Which of 14 crystals of three elements has a minimum direct gap of 1.712 eV, within 0.200 eV? We calculate the minimum direct gap candidate by candidate with vdW-DF-cx in VASP. The crystal structures stem from an earlier relaxation with r2SCAN. The following table gives the known mean atomic mass of each candidate:

<table>
<tr><th>candidate</th><th>structure</th><th>mean atomic mass (u)</th></tr>
<tr><td>ScAl5N6</td><td>C2/m</td><td>22</td></tr>
<tr><td>Cd4TeSe3</td><td>Cm</td><td>102</td></tr>
<tr><td>Cs2SnF6</td><td>Fm-3m</td><td>55</td></tr>
<tr><td>Mg4HgTe5</td><td>I-4</td><td>94</td></tr>
<tr><td>Zn4HgTe5</td><td>I-4</td><td>110</td></tr>
<tr><td>YVS4</td><td>I4_1/amd</td><td>45</td></tr>
<tr><td>AlPO4</td><td>I-4</td><td>20</td></tr>
<tr><td>MgHCl</td><td>P6_3/mmc</td><td>20</td></tr>
<tr><td>BPO4</td><td>I-4</td><td>18</td></tr>
<tr><td>HfSi5N8</td><td>Pm</td><td>31</td></tr>
<tr><td>YVO4</td><td>I4_1/amd</td><td>34</td></tr>
<tr><td>TaNbO5</td><td>P2_1/m</td><td>51</td></tr>
<tr><td>GaPO4</td><td>I-4</td><td>27</td></tr>
<tr><td>ScAl3O6</td><td>Cm</td><td>22</td></tr>
</table>

Among crystals of three elements, a higher mean atomic mass has mostly gone together with a smaller minimum direct gap in earlier results, and the search makes use of this.

Candidate one is GaPO4, which yields 5.197 eV.

The result lies above the target. We move to a higher mean atomic mass and choose Cs2SnF6 (55 u), which yields 5.832 eV.

Against the rule of thumb, Cs2SnF6 takes us further from the target, so the mean atomic mass alone does not decide. The search goes on. To lower the result, we pick Zn4HgTe5, whose mean atomic mass is higher at 110 u. The calculation gives 0.695 eV.

A straight line through the two latest results points to a mean atomic mass near 99 u. Of the candidates left, Cd4TeSe3 (102 u) fits best. It gives 0.258 eV.

The rule of thumb fails for Cd4TeSe3, so more than the mean atomic mass matters here. We go on with the search. Since the result is too low, we go to a lower mean atomic mass: Mg4HgTe5, at 94 u, gives 1.652 eV.

This crystal is the one the search looks for, and the search ends after five runs.